The task is to find which of 10 crystals of space group R-3m has a density of 9.15 g/cm³, to within 0.20 g/cm³. Calculations with PBE in VASP give the density of one candidate at a time. We already know the mean atomic mass of every candidate and list it below.

| candidate | mean atomic mass (u) |
|---|---|
| Zr4C3N | 51.87 |
| K2TaNbO6 | 44.80 |
| RhRu3 | 101.53 |
| CoCuSi4 | 39.14 |
| CoNiSi4 | 38.33 |
| Zr2Nb3N5 | 53.12 |
| HfTiC2 | 62.59 |
| Mg8As4Br3Cl | 48.08 |
| Ba4TlCdSn2 | 137.94 |
| SrCN2 | 31.91 |

Earlier results for crystals of space group R-3m show that those with a higher mean atomic mass mostly have a higher density, and this guides the choice of the next candidate.

1. For the first candidate, CoCuSi4, the calculation gives 4.71 g/cm³.
2. The value lies below the target, and RhRu3, with a higher mean atomic mass of 101.53 u, comes next. The calculation yields 12.15 g/cm³.
3. That is too high, so the next candidate has a lower mean atomic mass: HfTiC2, at 62.59 u. It gives 9.12 g/cm³.

The search therefore ends with this crystal, after three runs.